We want the biaxial strain in the (0001) plane at which ZnCdTeSe (R3m) has an in-plane stress of -1.407 GPa, give or take 0.100 GPa. I used PBE in VASP 6.6.1 to find it. The settings available to me are -1.6, -0.8, +0.8 and +1.6 %, and nothing in between.

The first run, at +1.6 %, gives 1.317 GPa. The current value is too high. The relevant fact here is that more stretching needs more tensile stress. Following it, the next setting is -0.8 %. That run gives -0.688 GPa. A linear estimate through the last two runs points to about -1.66 %. -1.6 % is the nearest setting available, and it gives -1.424 GPa. This one is within the tolerance. The search is finished.

The table below lists every run in the order it was done.

```
strain (%)	in-plane stress (GPa)
1.6	1.317
-0.8	-0.688
-1.6	-1.424
```